The aim of this part was to find the pressure at which the density of Si (Ia-3) reached 2.603 g/cm³, within 0.007 g/cm³. To answer this, calculations were run with PBE in GPAW. For this question, the available settings were 0, 1.5, 3 and 4.5 GPa, and each run used one of these values.

At 0 GPa, the first calculation gave 2.515 g/cm³.

At this point the value was too low. From physics, pressure raises the density. Following this, 1.5 GPa was run next and gave 2.565 g/cm³.

A linear estimate from the last two runs put the target at about 2.6 GPa. The closest setting available was 3 GPa, and the run there gave 2.608 g/cm³.

This was within the tolerance of the target, so the search ended.